The aim is to find the biaxial strain in the (0001) plane at which the static permittivity of ScInN2 (R-3m) reaches 48.2, within 1.0. Calculations with PBE in Quantum ESPRESSO are used to answer this. At settings other than -2, -1, 0 and +1 %, no runs could be done.

The first run, at 0 %, gives 51.2.

This is too high, and one run does not show which way to go, so a second run is made at −1 %. It gives 46.4.

Both −1 % and 0 % miss the target of 48.2, one from above and one from below, and no setting lies between them. The closer one is −1 %, which gave 46.4. Drawing a straight line between the two results gives about −0.6 % for the target.